Calculations with rVV10, done in the unnamed code, are used to find the biaxial strain in the (0001) plane at which the density of GeSb4Te7 (P-3m1) comes to 6.130 g/cm³, within a tolerance of 0.010 g/cm³. For reference, the available settings are -2, -1, 0, +1 and +2 %, and no others.

We begin at 0 %, which gives 6.072 g/cm³. So far the result is too low, and stretching a crystal usually lowers its density. The search therefore continues with −1 %, and the value becomes 6.128 g/cm³. This falls within the tolerance, so the search is complete.